This section determines the pressure that gives GaInSb2 (Pmmn) a change in volume per atom of −23.664 %, within 0.300 %, from PBEsol calculations in VASP. The available settings are limited to 2, 4, 6 and 8 GPa.

A first run at 2 GPa gives a value of −17.640 %. Since the first run starts from the edge of the range and gives too high a value, the search can only move one way. The run with 4 GPa follows and gives −19.965 %. A straight line through the last two runs reaches the target at about 7.2 GPa. The nearest available setting is 8 GPa, which gives −23.819 %. This satisfies the tolerance, and the search concludes.

The table that follows gives each run described above, in chronological order.

| pressure (GPa) | change in volume (%) |
|---|---|
| 2 | −17.640 |
| 4 | −19.965 |
| 8 | −23.819 |